At which share of Ca replaced by Pb does CaF2 (fluorite) reach a density of 3.06 g/cm³, within 0.20 g/cm³? Runs with r2SCAN in VASP 6.6.1 answer this. The grid of settings is fixed at 0, 25, 50, 75 and 100 %, so every run has to use one of these.

At 100 % the result is 7.85 g/cm³. Run one sat at the edge of the available settings and came out too high. With one side left to search, 75 % is next. Result: 6.91 g/cm³.

Right direction, not far enough. Next run at 25 %: 4.59 g/cm³. Still short of the target. Further on, at 0 %: 3.20 g/cm³. Close enough to the target of 3.06 g/cm³. Search finished.